Using PBEsol in VASP, we search for the share of Zn replaced by Mg at which the volume per atom of Zn (hcp) comes to 14.17 Å³, allowing a deviation of 0.40 Å³. Our calculations admit no settings other than 0, 33.3, 50, 83.3 and 100 %.

The search opens with a run at 33.3 %. It yields 16.31 Å³. This value is too high, and one run does not tell us which way to go, so we add a second run at 50 %. It gives 18.05 Å³. From a linear estimate through the last two points, the target lies at about 13 %. At 0 %, the closest available setting, the calculation gives 14.19 Å³. The value falls within the tolerance, which concludes the search.

All runs from the preceding discussion appear in the table below in the order of their execution.

```json
[
  {"share replaced (%)": 33.3, "volume per atom (Å³)": 16.31},
  {"share replaced (%)": 50, "volume per atom (Å³)": 18.05},
  {"share replaced (%)": 0, "volume per atom (Å³)": 14.19}
]
```